I ask at which isotropic strain the shortest interatomic distance of GaSb (zinc blende) reaches 2.738 Å, within 0.004 Å, and answer this with r2SCAN calculations in the unnamed code. Calculations were feasible at 0, +0.5, +1, +2, +2.5 and +3 % and at no other setting.

I start at 0 % and obtain 2.655 Å. At this point my result was too low. It is known that stretching the lattice lengthens the bonds, so the next setting I chose was +2 %, and it yielded 2.708 Å. Drawing a straight line through the two most recent results, I place the target at about +3.13 %. The calculation at +3 %, the closest setting available, yields 2.735 Å. This is close enough to 2.738 Å to meet the tolerance, and I stopped there.